To identify which of 12 films that contain aluminium had an ionisation energy of 5.664 eV within 0.100 eV, the candidates were calculated individually with r2SCAN in VASP. Before these calculations, the structures were relaxed with PBEsol. The following table records the band gap of the candidates, taken from calculations made earlier.

```
candidate,crystal structure,film,band gap (eV)
Al2In3Sb4As(11-20),R3m,8.9 Å,1.046
AlH3(11-20),R-3c,11.0 Å,2.632
AlAs(10-10),wurtzite,10.4 Å,1.884
AlGa4P5(100),I-4m2,7.7 Å,1.495
YScAlN3(11-20),P3m1,8.0 Å,1.051
Sc5AlN6(10-10),P31m,5.4 Å,1.244
Al2GaAs3(100),I-4m2,8.0 Å,1.377
Al5As4P(100),I-4,17.8 Å,0.506
Al2PN(11-20),R3m,3.4 Å,3.143
Al2O3(0001),R-3c,8.7 Å,5.643
AlIn4As5(100),I-4m2,4.3 Å,1.798
AlBSbAs(11-20),R3m,7.7 Å,0.785
```

Earlier results for films that contain aluminium showed that those with a larger band gap mostly had a higher ionisation energy, and this guided the choice of candidates.

Starting with Sc5AlN6(10-10), the calculation gave 3.125 eV.

As the value fell short of the target, the next candidate was Al2PN(11-20), whose band gap was larger at 3.143 eV. The result was 6.137 eV.

A linear estimate based on the last two results gave a band gap of about 2.845 eV. The candidate AlH3(11-20), with 2.632 eV, was closest and resulted in 6.912 eV.

For AlH3(11-20), the result moved in the wrong direction, so the band gap alone did not determine the outcome. Being too high, the result led to the choice of Al2GaAs3(100), a crystal with a smaller band gap of 1.377 eV, which yielded 5.518 eV.

A straight line through the last two results put the target at a band gap of about 1.508 eV. Of the candidates left, AlGa4P5(100) came nearest, at 1.495 eV, and it gave 5.689 eV.

The value agreed with the target of 5.664 eV, so this crystal was taken as the one sought.